## Matching a wanted elastic constant C44 among crystals with the half-Heusler structure

My aim was a crystal with an elastic constant C44 of 84.6 GPa, within 2.0 GPa, chosen from 10 crystals with the half-Heusler structure. I calculated each candidate's elastic constant C44 in turn with PET-OMat-S in UPET. For each candidate, the formation energy is known from earlier calculations. Here are the values.

```
candidate,formation energy (eV/atom)
ZrGaAu,-0.5662
TaInPt,-0.3797
LaNiBi,-0.6709
TiCoAs,-0.8351
AlCoCu,0.1988
CoNiSi,-0.0545
ScAuGe,-0.7077
CoPdSi,-0.4051
CoPtSi,-0.5365
WMoSi,0.5443
```

Among crystals with the half-Heusler structure, earlier results suggest that a higher formation energy mostly goes with a lower elastic constant C44. That gave me a way to choose.

The first candidate is ZrGaAu, and its elastic constant C44 comes out as 58.9 GPa.

The result is below the target, so I picked TiCoAs, whose formation energy is lower at -0.8351 eV/atom. It gives 84.9 GPa.

This is the crystal I was looking for, and the search ends after two runs.